Candidates among crystals that contain sulfur for a wanted volume per atom

Here is how I searched 12 crystals that contain sulfur for a volume per atom of 27.52 Å³, within 0.40 Å³. The runs used PET-OMat-S+D3(BJ) in UPET 0.3.1, one candidate at a time.

These are the known mean atomic masses of the candidates:

```
candidate         mean atomic mass (u)
Ga4Se3S (P3m1)                    68.5
Bi4TeSe2S3 (Cm)                  121.8
Bi2TeS2 (R-3m)                   121.9
Li2ZrSO6 (R3)                     23.3
ZnHgSeS (P3m1)                    94.3
Ca3GeS (Imma)                     45.0
MoS2 (R3m)                        53.4
MgS (P3m1)                        28.2
Sn4Se3S5 (P3m1)                   72.7
Ga5CuS8 (P-42m)                   47.8
Cd4HgS5 (R3m)                     81.1
Ga4TeSeS2 (P3m1)                  68.7
```

The choice follows a trend seen for crystals that contain sulfur: where the mean atomic mass is higher, the volume per atom is mostly larger too.

MgS came first, with a result of 22.25 Å³. Too low. Next was MoS2, with a higher mean atomic mass of 53.4 u. The result was 17.46 Å³. The rule of thumb failed for MoS2. Its result moved away from the target, so mean atomic mass doesn't decide everything. The search went on. Since the value falls short of the target, we choose a higher mean atomic mass: Bi4TeSe2S3 (121.8 u), which gives 27.80 Å³. That matches 27.52 Å³ within the tolerance. This is the one. It took three runs.